Among 10 crystals of space group Cm, a crystal with a density of 3.3 g/cm³, within 0.1 g/cm³, was sought. Candidates were calculated one after another with PET-OMat-S in UPET.

The search made use of the mean atomic mass, known for every candidate, as listed in the following table.

\begin{tabular}{lr}
\hline
candidate & mean atomic mass (u) \\
\hline
Si2GeC5 & 23.61 \\
Al2Ga6In4Sb9As3 & 93.84 \\
MgFeSe2 & 59.52 \\
ScAlInBP4 & 40.18 \\
Zn5Se2S3 & 58.10 \\
GaIn2As2P & 80.03 \\
Mg3Zn2Se2S3 & 45.78 \\
Ta5WC2N4 & 97.39 \\
Al3InSb3As & 79.50 \\
Al2Ga6PN7 & 37.58 \\
\hline
\end{tabular}

Earlier results for crystals of space group Cm showed that those with a higher mean atomic mass mostly had a higher density, and this guided the choice of candidates. First, MgFeSe2 was calculated, with a result of 3.9 g/cm³. To bring the value down, the search moved to a lower mean atomic mass: Zn5Se2S3, with 58.10 u, gave 4.5 g/cm³. Contrary to the rule of thumb, Zn5Se2S3 moved the result away from the target. The mean atomic mass evidently did not decide the outcome on its own, and the search went on. As the result lay above the target, Mg3Zn2Se2S3 was taken next for its lower mean atomic mass of 45.78 u, and it gave 3.3 g/cm³. This was the crystal that had been sought, and the search ended there.